## Target volume per atom of K2SnCl6 (P2_1/c): determination of the biaxial strain in the (010) plane

Calculations with PBEsol in CP2K determine the biaxial strain in the (010) plane at which the volume per atom of K2SnCl6 (P2_1/c) comes to 28.19 Å³, within 0.03 Å³. Calculations are available only at 0, +0.8, +1.6 and +2.4 %.

The first run, at +0.8 %, gives 28.36 Å³. With the value too high and given that stretching a crystal usually gives it more volume, the next run uses 0 %. It gives 28.20 Å³. The target 28.19 Å³ is met within the tolerance, which ends the search after two runs.